This search goes through 10 crystals of space group I4mm to find one with a shear modulus of 66.81 GPa, within 4.00 GPa. Candidates are calculated one by one with PBEsol, using VASP.

Earlier calculations give the mean nearest-neighbour distance of each candidate, as listed below.

| candidate | mean nearest-neighbour distance (Å) |
|---|---|
| K3NaMg4Sb4 | 3.111 |
| LaScInN3 | 2.208 |
| Cs2InAgBrCl5 | 2.788 |
| Al2NiAgRu | 2.535 |
| Ti2NbC2N | 2.116 |
| AlCoRu | 2.494 |
| TiAlCu | 2.588 |
| CoNiPd | 2.474 |
| Al3CuRu | 2.557 |
| CdSnO2 | 2.167 |

Among crystals of space group I4mm, a larger mean nearest-neighbour distance mostly goes with a lower shear modulus, as earlier results show. We use this to choose among the candidates.

Starting with Al3CuRu, we obtain 81.15 GPa. To lower the result, we choose a larger mean nearest-neighbour distance. The candidate TiAlCu (2.588 Å) gives 67.92 GPa. This matches the target of 66.81 GPa within the tolerance, so this crystal is the one we are looking for.